Here I determine the pressure at which Li2TaNbO6 (R3) reaches a change in volume per atom of -6.2 %, within 0.4 %, by calculation with PBEsol in Quantum ESPRESSO 7.5. Runs are only possible at 3, 6, 9 and 12 GPa.

At 3 GPa I obtain -3.3 %. Starting from the extreme setting gave a value that is too high, so I move inward to 9 GPa. The result is -8.4 %. I draw a straight line through the last two results. It meets the target near 6.4 GPa, so I run at 6 GPa, the closest setting, and get -6.0 %. This is within the tolerance, so the search ends here after three runs.